Among 9 crystals of space group R-3m, one with an effective hole mass of 1.4 mₑ, within 0.1 mₑ, is sought. Calculations use PBEsol in VASP, for one candidate at a time.

The band gap of each candidate is known from earlier calculations. The values are listed below.

| candidate | band gap (eV) |
|---|---|
| LiGdSe2 | 1.017 |
| MnSe | 0.302 |
| Mg8Te3Se4S | 0.611 |
| BaCaC2O6 | 4.175 |
| CsMgBr3 | 3.699 |
| NaYSe2 | 1.713 |
| Sr3Nb2O8 | 4.204 |
| YSc2InN4 | 0.640 |
| LiAgH2 | 0.519 |

Earlier results for crystals of space group R-3m show that those with a larger band gap mostly have a larger effective hole mass. This guides the choice of candidate. The search begins with MnSe, which gives an effective hole mass of 0.2 mₑ. This is too low. So a crystal with a larger band gap is next: CsMgBr3, with a band gap of 3.699 eV. It gives 1.2 mₑ. This lies below the target. We therefore try BaCaC2O6, whose band gap is larger, at 4.175 eV. Its result is 2.1 mₑ. The target was 1.4 mₑ. By the data and the search rule, the wanted band gap lies between 3.699 eV and 4.175 eV. None of the remaining candidates lies in this range. The closest was CsMgBr3, at 1.2 mₑ. So the search found no crystal.